The aim was to find the biaxial strain in the (100) plane at which the density of Cd3Hg2Te5 (R3m) reached 6.184 g/cm³, within 0.010 g/cm³. Calculations with PBE in VASP 6.6.1 were used. Runs were possible only at -2, -1, 0, +1 and +2 %.

At -1 %, the first run gave 6.326 g/cm³. It is known that stretching a crystal usually lowers its density. Because the current value was too high, +1 % was chosen next. It gave 6.189 g/cm³. The search stopped at +1 %, where the result of 6.189 g/cm³ met the target.